A search of crystals that contain silicon for a given minimum direct gap

Which of the 9 crystals that contain silicon has a minimum direct gap of 1.0 eV? A result within 0.1 eV is accepted, and the minimum direct gap is obtained for each candidate separately from PBE calculations in Quantum ESPRESSO 7.5. The following table gives the known mean atomic mass of every candidate.

| candidate | structure | mean atomic mass (u) |
|---|---|---|
| Si5GeN8 | R-3m | 23.2 |
| Si2Ge | P3m1 | 42.9 |
| Si6Ge | R3m | 34.4 |
| Si5GeN8 | Pm | 23.2 |
| Si2P2O | Cmc2_1 | 26.8 |
| Si3Ge | R-3m | 39.2 |
| MgSiN2 | Pna2_1 | 20.1 |
| Zr2HfSiO8 | Cmmm | 43.1 |
| SiSe2 | P6_222 | 62.0 |

Earlier results for crystals that contain silicon show that those with a higher mean atomic mass mostly have a smaller minimum direct gap. This is used to guide the choice of the next candidate. A first calculation is made for MgSiN2, giving 4.4 eV. As the result is too high, SiSe2 is taken next, its mean atomic mass of 62.0 u being higher. The calculation gives 0.8 eV. The value lies below the target. A candidate with a lower mean atomic mass is therefore needed, and Si2Ge, with 42.9 u, is calculated, giving 1.1 eV. The search is concluded here, as this crystal gives the required value.